This search concerns EuMg2Bi2 (P-3m1): which biaxial strain in the (0001) plane brings its density of states near the Fermi level to 0.91 states/eV per atom, within 0.01 states/eV per atom? Each run is a calculation with PBEsol in VASP 6.6.1. The available settings are limited to 0, +0.8, +1.6 and +2.4 %, and no runs can be made at other values.

The first run, at 0 %, gives 0.85 states/eV per atom. The first value, obtained at the extreme setting, falls short of the target. Only one side is left open, and the next run, with +1.6 %, gives 0.96 states/eV per atom.

By a linear estimate from the last two runs, the target lies near +0.87 %. The closest available setting, +0.8 %, gives 0.91 states/eV per atom. The result lies within the tolerance of the target value, so the search is complete after three runs.